For Co8Si3Ge5 (R3), the pressure is varied until the lattice parameter c equals 15.672 Å within 0.010 Å. Each run is an LAK calculation in VASP. Runs are available only at the following settings: 0, 3, 6 and 9 GPa.

Starting at 0 GPa, the calculation gives 15.836 Å. Pressure usually shortens the lattice parameters. With the value too high, this points to 6 GPa as the next setting. Result: 15.679 Å. The target of 15.672 Å is met within tolerance, and the search stops here.